At which biaxial strain in the (0001) plane would the band gap of Sr2SiCO6 (R32) come to 6.920 eV, within 0.008 eV? This was determined by GLLB-SC calculations in GPAW. The crystal structures had been relaxed with PBE before these calculations. The set of settings at which runs could be made was restricted to 0, +1, +2 and +3 %.

The search began at 0 %, which gave 7.017 eV. A value that was too high came from the first run, which had used the setting at the end of the range. The search therefore continued with +2 % on the only side left, and this run gave 6.925 eV. This value was accepted as within the tolerance, which ended the search.